We look for the biaxial strain in the (001) plane at which the density of SrFeO2 (P4/mmm) reaches 5.64 g/cm³, within 0.01 g/cm³, and answer this with PBEsol calculations in Quantum ESPRESSO 7.5. At present the workflow accepts just the settings 0, +0.8, +1.6 and +2.4 %.

We begin with a run at 0 %, which gives 5.69 g/cm³. The result so far is too high. Since stretching a crystal usually lowers its density, the search moves to +1.6 %, which gives 5.59 g/cm³. Drawing a straight line through the last two results, we expect the target at about +0.80 %. The closest setting we can use is +0.8 %, which gives 5.64 g/cm³. This falls within the tolerance, which completes the search in three runs.